SnO2 (rutile): biaxial strain in the (001) plane required for a target minimum direct gap

Search over the biaxial strain in the (001) plane for SnO2 (rutile), target minimum direct gap 1.01 eV, tolerance 0.01 eV. Method PBEsol, program Quantum ESPRESSO. Available settings for the runs: -1.5, -1, -0.5 and 0 %. No other values can be run.

Starting at 0 %, the result is 0.92 eV. The starting setting was the end of the available range, and its value was too low. The search can move in one direction only. Next: −1 %, giving 1.01 eV. That meets the target 1.01 eV within tolerance. Search stopped after two runs.